Target: a band gap of 1.07 eV, within 0.10 eV. Candidates: 10 crystals of four elements. Method: M06-SX in VASP, one calculation at a time. The crystal structures were relaxed beforehand with a different method, r2SCAN.

Candidates and their known mean atomic mass:

| candidate | mean atomic mass (u) |
|---|---|
| Ga4SeC2S (I-4) | 51.7 |
| Be2InCuS4 (I-42m) | 40.6 |
| CuAg2AsS4 (Ama2) | 60.3 |
| InBAsP (R3m) | 57.9 |
| CdPbAsP (I2_12_12_1) | 106.4 |
| GaBAsP (R3m) | 46.6 |
| Be2GaCuS4 (I-42m) | 34.9 |
| Al3CuP2Se2 (P-4m2) | 45.5 |
| Au2Pd10SeS (I4/mmm) | 112.1 |
| Al4SeC2S (I-4) | 30.4 |

Earlier results for crystals of four elements show a trend. Those with a higher mean atomic mass mostly have a smaller band gap. This guides the choice.

The first candidate is GaBAsP. Its band gap comes out at 0.71 eV. Since the result is too low, the next candidate has a lower mean atomic mass. This is Be2InCuS4, with 40.6 u. Its result: 3.19 eV. Draw a straight line through the last two results. The target falls at a mean atomic mass of roughly 45.7 u. Next: Al3CuP2Se2, with 45.5 u. It gives 2.13 eV. Summary of the search. Expected range of the mean atomic mass: 45.5 u to 46.6 u. Untried candidates in that range: none. Closest result: GaBAsP, with 0.71 eV. The search ends without finding the wanted crystal.